Tuning the volume per atom of WMo2 (CdI2 type) by biaxial strain in the (0001) plane

At which biaxial strain in the (0001) plane does the volume per atom of WMo2 (CdI2 type) reach 15.71 Å³, within 0.02 Å³? Calculations with SCAN in VASP answer this. The settings available for runs are -1, -0.5, 0, +0.5 and +1 %, and no others.

The first run, at 0 %, gives 15.54 Å³.

The current value is too low. The next setting follows from physics, because stretching a crystal usually gives it more volume. We choose +0.5 %. It yields 15.62 Å³.

The last two runs, joined by a straight line, hit the target near +1.06 %. The closest available setting is +1 %, which gives 15.70 Å³.

The tolerance is met, so the search ends. It took three runs in total.